Search over 13 single layers that contain chlorine for an electron affinity of 2.8 eV, to within 0.1 eV. Calculations: HSE06@PBE in GPAW 26.7.0, one crystal at a time. Structures were relaxed beforehand with r2SCAN. Earlier calculations already give the band gap of every candidate. Listed below.

| candidate | band gap (eV) |
|---|---|
| ZnSiCl6 | 5.341 |
| CdCl2 | 5.288 |
| NbS2Cl2 | 2.637 |
| Zn3SiPb2Cl18 | 2.764 |
| Cd3SiPb2Cl18 | 2.706 |
| ZnPbCl6 | 3.024 |
| ZnCl2 | 6.096 |
| Hg3SiPb2Cl18 | 2.511 |
| Zn3Si2PbCl18 | 2.703 |
| InCl3 | 5.320 |
| BiCl3 | 4.291 |
| HgCl2 | 3.818 |
| Mg3SiPb2Cl18 | 2.904 |

Guide for the search: among single layers that contain chlorine, the band gap and the electron affinity have mostly moved in opposite directions in earlier results, a larger band gap going with a smaller electron affinity.

1. First candidate: Mg3SiPb2Cl18, electron affinity 6.0 eV.
2. The value is too high, so the next pick has a larger band gap. ZnCl2, with 6.096 eV, gives 2.8 eV.

This is the crystal sought (target 2.8 eV). Search stopped after two runs.